# Which of the crystals of space group F-43m came closest to the wanted transverse speed of sound

Which of 14 crystals of space group F-43m had a transverse speed of sound of 1.2 km/s, within 0.1 km/s? To find out, we calculated the transverse speed of sound of one candidate at a time, using SevenNet-l3i5 in SevenNet 0.13.0. Before starting, we collected the known mean atomic mass of each candidate in a table.

| candidate | mean atomic mass (u) |
|---|---|
| Lu4MgHgS8 | 84 |
| HfCo4Mo | 85 |
| MgAl4SnO8 | 27 |
| MgZnAl4O8 | 23 |
| CaLiAlAu | 68 |
| Mn4ZnCdS8 | 47 |
| ZnAl4CdO8 | 30 |
| In5CuSe8 | 91 |
| Mg4SnPbO8 | 39 |
| LiBeCuIr | 68 |
| CsRbTiCl6 | 53 |
| Fe2RuSn | 83 |
| MgZnGa4O8 | 35 |
| HfGeO4 | 53 |

We used a trend seen in earlier results for crystals of space group F-43m: those with a higher mean atomic mass mostly had a lower transverse speed of sound. This guided which candidate we picked. As the first candidate we took Mg4SnPbO8. The result was 3.0 km/s. This was too high, so next we chose a crystal with a higher mean atomic mass: Fe2RuSn, whose mean atomic mass is 83 u. It gave 1.2 km/s. Since this matched the target of 1.2 km/s closely enough, we had found the crystal we wanted.